We run Quantum ESPRESSO 7.5 with PBEsol on AlGaIn2N4 (P3m1) and change the biaxial strain in the (0001) plane until the strain normal to the plane lands on 0.614 %, within 0.060 %. Here the calculations cover -1, -0.5, +0.5 and +1 % and no other settings.

Running first at +0.5 %, we get −0.320 %.

Right now we are too low. Here the physics helps: a crystal that is stretched in a plane usually gets thinner across it. That points us to −1 %, which gives 0.640 %. This one lands close enough to 0.614 %, inside the tolerance, and the search ends.